Calculations with PBE in VASP 6.6.1 serve to find the biaxial strain in the (10-10) plane at which the maximum zone-centre phonon frequency without LO shift of Al2AsP (P3m1) equals 393 cm⁻¹ within 2 cm⁻¹. No settings other than -1.5, 0, +1.5 and +3 % were accessible to the calculations.

A first calculation at 0 % gives 404 cm⁻¹. With the value too high and only one run so far, a second run at -1.5 % is needed. It yields 418 cm⁻¹. By a linear estimate from the last two runs, the target lies at about +1.2 %. The nearest setting, +1.5 %, yields 394 cm⁻¹. This meets the target: at +1.5 % the value is 394 cm⁻¹, after three runs in all.